**Biaxial strain in the (001) plane needed for a target density in RuSi (P2_13)**

Target: a density of 8.37 g/cm³ for RuSi (P2_13), within 0.01 g/cm³. Setting varied: biaxial strain in the (001) plane. Method: PBEsol in VASP. Values are available at -2.25, -1.5, -0.75 and 0 %. Other settings have no entries.

First run: at 0 %, 8.32 g/cm³.
Because stretching a crystal usually lowers its density, a value that is too low calls for a move to −0.75 %. The run with −0.75 % gives 8.37 g/cm³.
This is close enough to 8.37 g/cm³. The search is complete.